This memo sets out a search for the biaxial strain in the (001) plane giving HfN (rock salt) a density of 13.4 g/cm³ within 0.1 g/cm³, using MACE-MPA-0 calculations in MACE. Calculations can only be run at the following settings: -3, -1.5, 0, +1.5 and +3 %.

The first run, at 0 %, gives 13.7 g/cm³.

With the current result too high, the search moves to +1.5 %, because stretching a crystal usually lowers its density. The new value is 13.4 g/cm³.

The target is met at +1.5 %, with 13.4 g/cm³. The search took two runs.